Reaching a target volume per atom in Si2CN4 (P2_1/m) by adjusting the strain along [010] under uniaxial stress

At what strain along [010] under uniaxial stress does the volume per atom of Si2CN4 (P2_1/m) come to 9.16 Å³, within 0.01 Å³? Calculations with MACE-MPA-0 in MACE 0.3.16 answer this. The available settings are limited to -1, 0, +1 and +2 %.

The first calculation is done at 0 %. It comes out at 9.19 Å³.

Our current value is too high, and stretching a crystal usually gives it more volume. The search therefore moves to -1 %, which gives 9.12 Å³.

The search ends without a match. The target of 9.16 Å³ falls between the results of the neighbouring settings -1 % and 0 %, yet both miss it by more than the tolerance. Of the two, 0 % comes closest with 9.19 Å³. Drawing a straight line between them puts the target at about -0.4 %.